The biaxial strain in the (110) plane is varied until the in-plane stress of WSnO4 (P4/mmm), calculated with PBE in VASP 6.6.1, lies within 1.0 GPa of 10.5 GPa. The choice is limited to -2.4, -1.2, +1.2 and +2.4 %, since runs are possible only there.

A first run at +1.2 % yields 5.9 GPa. +2.4 % comes next and gives 11.2 GPa. It was chosen because the value so far is too low and more stretching needs more tensile stress. The search therefore ends, since the result is within the tolerance.